Selecting from crystals of space group P-31m by minimum optical phonon frequency

Here we search 10 crystals of space group P-31m for a minimum optical phonon frequency of 111 cm⁻¹ within 3 cm⁻¹. We run PBEsol calculations in VASP 6.6.1, one candidate after the other. The mean atomic mass of all candidates is known beforehand and is given in the table.

| candidate | mean atomic mass (u) |
|---|---|
| SrSb2O6 | 47.5 |
| PbAs2O6 | 50.3 |
| SrBi2O6 | 66.8 |
| CdP2O6 | 30.0 |
| Li2SnF6 | 27.4 |
| Al2MoO6 | 27.3 |
| CdSb2O6 | 50.2 |
| SrAs2O6 | 37.1 |
| PtAs2O6 | 49.0 |
| V6PN2 | 40.5 |

Earlier results for crystals of space group P-31m suggest a trend: a higher mean atomic mass usually comes with a lower minimum optical phonon frequency. The choice of candidates follows this trend.

Our first calculation is for V6PN2, with a result of 123 cm⁻¹. That is too high, so we turn to a crystal with a higher mean atomic mass: SrSb2O6, with 47.5 u. It gives 125 cm⁻¹. This is a reminder that mean atomic mass is only a guide. The result for SrSb2O6 went the wrong way, and the search goes on. Since we are above the target, we move to a higher mean atomic mass. The candidate is PbAs2O6 (50.3 u), and it gives 85 cm⁻¹. Fitting a straight line through the last two points, we aim for a mean atomic mass of about 48.5 u. That leads us to PtAs2O6 (49.0 u), which gives 163 cm⁻¹. To bring the result down, we pick a crystal with a higher mean atomic mass, namely CdSb2O6 at 50.2 u. The calculation gives 112 cm⁻¹. This crystal meets the target of 111 cm⁻¹ within the tolerance, so it is the one we were looking for. The search took five runs.